### Which of the antimony-doped crystals has the substitution energy we want

Here we have 11 antimony-doped crystals, and we want the one whose substitution energy is 6.39 eV, within 0.20 eV. We'll compute substitution energy candidate by candidate with PBEsol in the unnamed plane-wave code. The table below collects the change in volume per atom of the candidates, as found in earlier calculations.

| candidate | crystal structure | defect | change in volume (%) |
|---|---|---|---|
| FeSi | CsCl type | Sb-doped, cell of 32 atoms | 3.20 |
| Ag4SnBi | F-43m | Sb-doped, cell of 24 atoms | -0.52 |
| Ge7Sn | R3m | Sb-doped, cell of 32 atoms | 2.17 |
| ZnCd2Te3 | Imm2 | Sb-doped, cell of 30 atoms | 2.67 |
| GeSn | P-3m1 | Sb-doped, cell of 36 atoms | 1.77 |
| Ca3Zn2Cu2P4 | P-3m1 | Sb-doped, cell of 33 atoms | 2.67 |
| TiMo3N4 | P-6m2 | Sb-doped, cell of 32 atoms | 2.67 |
| Si5Sn2 | R3m | Sb-doped, cell of 42 atoms | -0.19 |
| Si3Ge3N8 | P-6 | Sb-doped, cell of 28 atoms | 4.07 |
| InN | wurtzite | Sb-doped, cell of 36 atoms | 4.90 |
| Co | hcp | Sb-doped, cell of 36 atoms | 2.05 |

Here's a helpful pattern: among antimony-doped crystals, the change in volume per atom and the substitution energy tend to rise together. A larger change in volume per atom mostly means a higher substitution energy. First up is Sb-doped Si5Sn2: 0.52 eV. Since the result is below the target, we pick Sb-doped Si3Ge3N8 with its larger change in volume per atom of 4.07 %. That gives 6.26 eV. That's within the tolerance of the target, so we have found our crystal.